Sought: the pressure at which ZrHfO4 (Pc) has a band gap of 4.032 eV, within 0.020 eV. Calculations with PBE in CP2K 2026.2. Runs are possible only at 0, 2.5, 5, 7.5 and 10 GPa.

First run at 2.5 GPa gives 3.796 eV. The value is too low, and the direction is not yet known. A second run at 0 GPa gives 3.792 eV. Wrong direction. Next 7.5 GPa, on the other side: 4.027 eV. The search is complete after three runs, as this result lies within tolerance.